### Choosing the strain along [11-20] under uniaxial stress for a target volume per atom in TaS2 (CdI2 type)

This section looks for the strain along [11-20] under uniaxial stress that brings the volume per atom of TaS2 (CdI2 type) to 19.31 Å³ within 0.02 Å³. Each run is a rev-vdW-DF2 calculation in VASP. You can pick from -2, -1, 0, +1 and +2 %, and no other settings are possible for the runs.

Our starting point is 0 %, with a result of 19.09 Å³. It helps to remember that stretching a crystal usually gives it more volume. Our value is too low, so +2 % is the next setting on the right side, and it gives 19.31 Å³. That is close enough to 19.31 Å³, and the search ends after two runs.